Which of 9 crystals of space group P4/nmm has a bulk modulus of 62.5 GPa, within 6.0 GPa? The bulk modulus is calculated for one candidate at a time with HSE06 in the unnamed plane-wave code. The volume per atom of each candidate is known from earlier calculations and is listed in the following table.

| candidate | volume per atom (Å³) |
|---|---|
| TaPd | 16.35 |
| V2Pd | 13.65 |
| TaNbN | 12.96 |
| NiSiGe | 14.06 |
| LaPbO | 24.15 |
| ZrTiAg | 19.15 |
| ZrCoGe2 | 15.84 |
| TaNbAl6 | 15.70 |
| LaSnO | 23.30 |

In crystals of space group P4/nmm, as earlier results show, those with a larger volume per atom mostly have a lower bulk modulus. The search is directed accordingly. For TaPd, the first candidate, the bulk modulus comes out as 223.1 GPa. Since the result is too high, the next candidate should have a larger volume per atom. We choose LaPbO, with 24.15 Å³, and obtain 61.3 GPa. No further crystals need to be examined, since this one meets the target within the tolerance.